We look for a band gap of 5.91 eV, within 0.20 eV, among 13 crystals that contain silicon, calculating one candidate at a time with PW91 in SIESTA 5.4.2. The crystal structures were relaxed beforehand with another method, PBE.

For guidance we use the mean atomic mass, which is known for all candidates:

| candidate | mean atomic mass (u) |
|---|---|
| TiSiGe (C2/c) | 49.5 |
| PdRuSi2 (P2_1/m) | 65.9 |
| ZrTiSi2 (Pmn2_1) | 48.8 |
| La2NiSiO6 (P-1) | 46.1 |
| Si3Ge3N8 (Pm) | 29.6 |
| Si4Ge (R3m) | 37.0 |
| La2FeSiO6 (P-1) | 45.8 |
| SiGe2Sn3N8 (Cm) | 45.8 |
| Zn4SiGeSn2N8 (P1) | 44.5 |
| SiO2 (Pna2_1) | 20.0 |
| ZrPtSi (Pnma) | 104.8 |
| Lu2Si2O7 (C2/m) | 47.1 |
| CaAlCdSi2 (P3m1) | 47.1 |

In earlier results for crystals that contain silicon, the band gap mostly falls as the mean atomic mass rises, so a higher mean atomic mass points to a smaller band gap. This guides our choice.

1. We start with TiSiGe. Its band gap comes out as 0.00 eV.
2. Too low. We pick a crystal with a lower mean atomic mass, SiO2 (20.0 u), and get 6.00 eV.

This crystal meets the target within the tolerance, and the search ends after two runs.